At what share of N replaced by C does the lattice parameter b of Ta5NbN3 (Cm) come to 9.3736 Å, within 0.0100 Å? Calculations with r2SCAN in the unnamed plane-wave code answer this. Values exist only at 0, 33.3, 66.7 and 100 %, with no intermediate settings.

The search starts at 66.7 %, with 9.3019 Å. This is too low, and the direction is not yet known, so a second run is made at 33.3 %, giving 9.2304 Å.

That step moved away from the target, so the search turns to 100 %, with 9.3671 Å. This meets the target within the tolerance and concludes the search.

All runs are summarized below in the order in which they were carried out.

```
share replaced (%)	b (Å)
66.7	9.3019
33.3	9.2304
100	9.3671
```